### Search over strain along [0001] under uniaxial stress for a target band gap of Si7GeC8 (P3m1)

The task is to find the strain along [0001] under uniaxial stress at which the band gap of Si7GeC8 (P3m1) reaches 2.878 eV, within 0.004 eV. This is determined by calculations with HSE06@PBE in GPAW 26.7.0. All calculations used geometries relaxed beforehand with PBE. Permitted settings for the runs: -2.25, -1.5, -0.75 and 0 %.

Run 1 at −1.5 % gives 2.870 eV. This is below the target. Since one run does not show which direction to take, a second run is made at 0 %. It gives 2.791 eV. Since the step increased the deviation, the setting is moved to the other side, to −2.25 %, giving 2.889 eV. Of the available settings, −2.25 % and −1.5 % are neighbours whose results lie on either side of the target of 2.878 eV, both outside the tolerance. −1.5 % gives the closest value, 2.870 eV. The target would be reached at about −1.82 % on a straight line between the two results.